**The pressure that gives SiSn2C (R3m) a chosen Fermi velocity**

The target is a Fermi velocity of 8.03 ×10⁵ m/s for SiSn2C (R3m), within 0.04 ×10⁵ m/s. The setting to vary is pressure. Each run uses r2SCAN+rVV10 in VASP 6.6.1. The settings at which a calculation may be performed are restricted to 0, 2, 4 and 6 GPa.

A first calculation at 0 GPa gives 7.30 ×10⁵ m/s. An end setting was tried first, and the value was too low. The remaining settings all lie on one side of it. Next comes 2 GPa, which gives 7.59 ×10⁵ m/s. The value moved toward the target. It did not reach it. A run at 4 GPa, further in the same direction, gives 7.85 ×10⁵ m/s. A linear estimate puts the target near 5.4 GPa. The nearest setting available is 6 GPa. There the result is 8.06 ×10⁵ m/s. This is within the tolerance. The search ends here.